## Which biaxial strain in the (0001) plane gives the target density in ZnSiO3 (R32)

Which biaxial strain in the (0001) plane gives ZnSiO3 (R32) a density of 5.337 g/cm³, within 0.006 g/cm³? This is found by calculation, with r2SCAN in VASP. The choice is restricted to -1.5, -1, -0.5 and 0 %.

A first run is made at -1 %. It gives 5.374 g/cm³. 0 % is tried next because the value so far is too high and stretching a crystal usually lowers its density. The result is 5.300 g/cm³.

A straight line through the last two runs reaches the target at about -0.50 %. The nearest available setting, -0.5 %, gives 5.336 g/cm³. That meets the target of 5.337 g/cm³ within the tolerance, so no further runs are needed.